## Search among crystals of space group Imm2 for a target formation energy

Among 11 crystals of space group Imm2, one with a formation energy of -3.525 eV/atom, within 0.100 eV/atom, was sought. Candidates were calculated one after another with r2SCAN in VASP 6.6.1. Values of mean nearest-neighbour distance for all candidates were available from earlier calculations and are tabulated below.

\begin{tabular}{lr}
\hline
candidate & mean nearest-neighbour distance (Å) \\
\hline
Bi3N5 & 2.1930 \\
TaMoC2 & 2.1968 \\
Si3Ge2O10 & 1.6391 \\
Hg7SeS6 & 2.5715 \\
BaSrTi2O6 & 2.0799 \\
Ta3WN4 & 2.2115 \\
Ca3ZnO4 & 2.1686 \\
Al2InSb3 & 2.6975 \\
Ta2W2Si7Ge & 2.6443 \\
SrCaNb2O6 & 2.1171 \\
Fe2Ni4Ir3 & 2.5188 \\
\hline
\end{tabular}

Earlier data on crystals of space group Imm2 linked a larger mean nearest-neighbour distance with a higher formation energy in most cases. This relation, limited to crystals of space group Imm2, directed the search.

For Ta2W2Si7Ge, the first candidate, the result was -0.284 eV/atom. Since the value exceeded the target, BaSrTi2O6 was chosen for its smaller mean nearest-neighbour distance of 2.0799 Å. Its result was -3.468 eV/atom. With this result inside the tolerance, the crystal was identified and no further candidates were examined. The search used two runs.